Searching crystals that contain zinc for a wanted band gap

The task is to find, among 12 crystals that contain zinc, a crystal whose band gap is 2.94 eV within 0.10 eV. The calculations use revTPSS in VASP. They are done one candidate at a time. These calculations use structures that were relaxed with r2SCAN. We already know the mean atomic mass of every candidate. It is listed below:

\begin{tabular}{lrr}
\hline
candidate & structure & mean atomic mass (u) \\
\hline
Zn5TeSe4 & I-4m2 & 77.04 \\
ZnIn2S4 & spinel & 60.47 \\
ZnCd3O4 & Cmmm & 58.33 \\
MgZn3O4 & Cmmm & 35.56 \\
Zn2PHO5 & P-1 & 26.97 \\
ZnS & zinc blende & 48.72 \\
Zn4AsPH2O10 & P1 & 29.41 \\
MgZn3O4 & R3m & 35.56 \\
MgZnO2 & R3m & 30.42 \\
ZnCdW2Se8 & P2 & 98.10 \\
ZnCd2Te3 & Imm2 & 112.17 \\
ZnSiCl6 & P-3 & 38.27 \\
\hline
\end{tabular}

For crystals that contain zinc, mean atomic mass and band gap tend to move in opposite directions. A higher mean atomic mass mostly means a smaller band gap. This trend steers the search.

First candidate: ZnIn2S4, with a band gap of 1.49 eV.

The last result is too low. So the next candidate has a lower mean atomic mass: Zn2PHO5, at 26.97 u. It gives 3.53 eV.

The result is too high. ZnS has a higher mean atomic mass, namely 48.72 u. It comes out at 2.28 eV.

Linear estimate from the last two results: mean atomic mass about 37.24 u. Closest remaining candidate ZnSiCl6 (38.27 u) gives 2.06 eV.

This goes against the rule of thumb: ZnSiCl6 lies further from the target. The mean atomic mass alone does not decide the outcome. We go on. We are below the target. We pick a crystal with a lower mean atomic mass. That is Zn4AsPH2O10, with 29.41 u, and it gives 2.98 eV.

This is the crystal we were looking for. Its result matches the target, 2.94 eV.